## Strain along [001] under uniaxial stress required for a given volume per atom in Tl2TeCl6 (Fm-3m)

Calculations (LDA, Quantum ESPRESSO) are used to find at which strain along [001] under uniaxial stress the volume per atom of Tl2TeCl6 (Fm-3m) equals 25.847 Å³, to within 0.010 Å³. Only the settings -2, -1, 0, +1 and +2 % are available for calculation.

The first run is made at 0 %. Result: 25.673 Å³. Because stretching a crystal usually gives it more volume, and the value obtained so far is too low, the search was moved to +1 %. This run gave 25.762 Å³. A straight line through the last two runs reaches the target at about +2.0 %. The nearest available setting, +2 %, gives 25.854 Å³. This is within the tolerance, and the search ends.